### Searching crystals of space group P4/mmm for a given formation energy

This page records a search among 17 crystals of space group P4/mmm for a formation energy of −0.488 eV/atom (tolerance 0.100 eV/atom). Each candidate was calculated individually with r2SCAN as implemented in VASP 6.6.1. Values of the mean nearest-neighbour distance from earlier calculations are available for all candidates and are shown in the table.

| candidate | mean nearest-neighbour distance (Å) |
|---|---|
| Ba2RuSnO6 | 2.1961 |
| CsSnBr2Cl | 3.0845 |
| ScPb2PO6 | 2.0168 |
| SrMg2Pb | 3.3083 |
| HfPbSO2 | 2.3216 |
| Sr3Ti2SnO9 | 2.1251 |
| CuPd2Sn | 2.7726 |
| Hg2TeS | 2.9154 |
| Ca2NbSnO6 | 2.1744 |
| ZrSn2Pb3O9 | 2.2116 |
| BaFe2SnO6 | 2.0866 |
| PdPtW6 | 2.7902 |
| LuGa5Co | 2.5733 |
| Ti4Co4NiRu | 2.5156 |
| AlH2F | 1.7129 |
| CrMoO6 | 1.8332 |
| Cd4Te3Se | 2.9176 |

In earlier results for crystals of space group P4/mmm, crystals with a larger mean nearest-neighbour distance have mostly shown a higher formation energy. This observation is used to choose among the candidates.

The search begins with CuPd2Sn, which gives −0.356 eV/atom.

The next candidate is LuGa5Co, selected for its smaller mean nearest-neighbour distance of 2.5733 Å, since the previous value was too high. Its result is −0.444 eV/atom.

This is the crystal that was looked for, and the search concludes after two runs.